This entry determines, by calculations with PBEsol in GPAW 26.7.0, the biaxial strain in its plane that brings the mean nearest-neighbour distance of GeSe (single layer) to 2.4971 Å within 0.0005 Å. Calculations are available at the following settings only: -1.5, 0, +1.5 and +3 %.

The search begins at +1.5 %, which gives 2.5008 Å. The result lies above the target. To learn which way to go, a second calculation is made at +3 %, giving 2.4972 Å. The result meets the target within the tolerance, and the search stops here, after two runs.